The search covers 9 crystals of three elements. Target: a Young's modulus of 67.3 GPa, within 10.0 GPa. Each candidate is calculated in turn, with PET-MAD-S 1.6 in UPET 0.3.1. Known values of the volume per atom, from earlier calculations, are as follows:

```
candidate	volume per atom (Å³)
HfNbN2 (Pmm2)	11.3
Si2Sn3C3 (P3m1)	16.7
TaNbGe4 (P2)	16.0
WSiGe (P4/nmm)	14.2
Cu2AgRh (Heusler)	13.5
ScAlAs2 (P3m1)	25.7
Mg3ZnO4 (P-43m)	11.8
Y2BiP3 (P-6m2)	24.2
Si5SnN8 (Pm)	11.3
```

Earlier results for crystals of three elements show a trend. Those with a larger volume per atom mostly have a lower Young's modulus. This guides the choice.

1. The first candidate is ScAlAs2. Its Young's modulus comes out at 34.0 GPa.
2. Too low. Si2Sn3C3, with a smaller volume per atom of 16.7 Å³, comes next. It yields 152.7 GPa.
3. By a linear estimate, the target lies near a volume per atom of 23.2 Å³. The next candidate is Y2BiP3 (24.2 Å³), the closest left. It gives 104.7 GPa.

The search is complete, with three runs made in total. It did not find the wanted crystal. Its volume per atom should be between 24.2 Å³ and 25.7 Å³, judging by the results and the search rule. The untried candidates all lie outside that range. ScAlAs2's result of 34.0 GPa was the closest.